# Searching crystals that contain oxygen for a wanted density

The aim is to find, among 15 crystals that contain oxygen, one with a density of 1.4 g/cm³, within 0.2 g/cm³. We calculate the density for one candidate at a time with RPBE in SIESTA 5.4.2.

For each candidate, the mean atomic mass is already available:

```
candidate	mean atomic mass (u)
HfMoO5 (Pm)	50.6
LaAl2BiO6 (R32)	49.8
SnO2 (P4_2/nmc)	50.2
TaNbO5 (Pmn2_1)	50.6
CaZrO3 (cubic perovskite)	35.9
Li2ZnGe2O6 (P2)	29.1
ScAl2InO6 (R3)	31.0
Ba3Ti2NbO9 (Cmmm)	49.6
Ba2LaNbO6 (C2/m)	60.2
Na2O (Pn-3m)	20.7
MgZnO2 (P4/mmm)	30.4
TaVO5 (Pmn2_1)	44.6
Si3GeO8 (C2)	23.7
AlGaIn2O6 (R3)	42.2
ZnCdO2 (R-3m)	52.4
```

Since earlier results for crystals that contain oxygen show a higher mean atomic mass mostly going with a higher density, the search follows that pattern when choosing candidates. The search begins with Li2ZnGe2O6, at 3.2 g/cm³. That is too high, so next comes a crystal with a lower mean atomic mass: Na2O, at 20.7 u. It gives 1.5 g/cm³. That fits, so the search stops with this crystal.